Search among crystals of space group I-4m2 for a given maximum zone-centre phonon frequency without LO shift

This search looks for a maximum zone-centre phonon frequency without LO shift of 534.4 cm⁻¹, within 20.0 cm⁻¹, among 9 crystals of space group I-4m2. Each candidate is calculated in turn, using PET-OMAD-S in UPET.

Below is the bulk modulus for each candidate. These values come from earlier calculations.

| candidate | bulk modulus (GPa) |
|---|---|
| ZnCd2Se3 | 54.6 |
| Zn2CdSe2S | 62.3 |
| GaIn4SbAs4 | 52.2 |
| ScAl2In2N5 | 157.6 |
| Al2InAs2P | 67.4 |
| AlIn4As5 | 55.0 |
| Cd2HgTe2Se | 43.2 |
| Si2Ge2SnC | 90.1 |
| Sc2AlGa2N5 | 165.0 |

Among crystals of space group I-4m2, a higher bulk modulus mostly goes with a higher maximum zone-centre phonon frequency without LO shift. Earlier results show this, and the search uses it. Candidate 1 is Al2InAs2P, with a result of 396.1 cm⁻¹. Below the target, so we move to a higher bulk modulus. Si2Ge2SnC has 90.1 GPa and gives 531.7 cm⁻¹. This crystal meets the target of 534.4 cm⁻¹. The search ends here.